Here we search for the thickness of a film with (001) faces that gives TiO2 (Pnma) an electron affinity of 3.845 eV, within 0.009 eV. Each run is a calculation with r2SCAN in GPAW. For this question, the runs are limited to 4.5, 9, 13.5 and 18 Å. Other settings cannot be computed here.

The calculation at 13.5 Å comes first and gives 3.872 eV. We are above the target, and one run is not enough to know the direction. So the next run is at 18 Å, and it gives 3.849 eV. We have hit the target of 3.845 eV closely enough, so no more runs are needed. In total the search took two runs.